Using LDA in GPAW, I vary the pressure until the band gap of AsOF (Cc) is 3.89 eV to within 0.01 eV. All geometries come from an earlier relaxation with HSE06+D3. The settings open to me are 0, 2, 4 and 8 GPa, and nothing else.

Starting at 0 GPa, I get 4.08 eV. My starting point was already at the end of the range, and the result there was too high. That leaves only one direction to go, so the next run was 2 GPa, which gave 3.94 eV. The last step went the right way but not far enough, so I went further, to 8 GPa. It gives 3.83 eV. Drawing a straight line through the last two points puts the target near 4.7 GPa. At 4 GPa, the nearest available, the result is 3.89 eV. Good enough: the result is within tolerance, and I made four runs in total.